Which of 10 crystals that contain magnesium has an effective hole mass of 1.09 mₑ, within 0.03 mₑ? The effective hole mass is determined for one candidate at a time with VASP 6.6.1 using PBEsol.

As a starting point, the minimum direct gap of every candidate is available from earlier calculations, and these values are given in the following table.

```json
[
  {"candidate": "Mg4ZnCdO6 (P2/m)", "minimum direct gap (eV)": 2.530},
  {"candidate": "RbMg4ScAs4 (P2/m)", "minimum direct gap (eV)": 0.519},
  {"candidate": "Mg2Zn2CdTe5 (I-4m2)", "minimum direct gap (eV)": 1.333},
  {"candidate": "MgCdS2 (I-42d)", "minimum direct gap (eV)": 2.105},
  {"candidate": "Mg3Zn2CdTe6 (P31m)", "minimum direct gap (eV)": 1.287},
  {"candidate": "Mg3Hg3Se2S4 (Cm)", "minimum direct gap (eV)": 0.650},
  {"candidate": "MgZn8CdSe10 (P3m1)", "minimum direct gap (eV)": 0.934},
  {"candidate": "MgZn2O3 (R3)", "minimum direct gap (eV)": 1.425},
  {"candidate": "MgSiO3 (C2/c)", "minimum direct gap (eV)": 4.735},
  {"candidate": "Mg2CdHgTe4 (Cm)", "minimum direct gap (eV)": 0.952}
]
```

The choice of candidates was guided by earlier results for crystals that contain magnesium, in which a larger minimum direct gap is mostly accompanied by a larger effective hole mass.

1. Beginning with MgZn2O3, one obtains an effective hole mass of 0.68 mₑ.
2. Because the last value is too low, MgCdS2 is chosen next for its larger minimum direct gap of 2.105 eV, yielding 0.50 mₑ.
3. Contrary to the guiding rule, the result for MgCdS2 lies further from the target, so factors other than the minimum direct gap also play a part. Since the target is undershot, the next candidate is Mg4ZnCdO6, whose minimum direct gap is larger at 2.530 eV, and it returns 1.08 mₑ.

As this result meets the target within the tolerance, this crystal is the one being looked for, and the search was complete after three runs.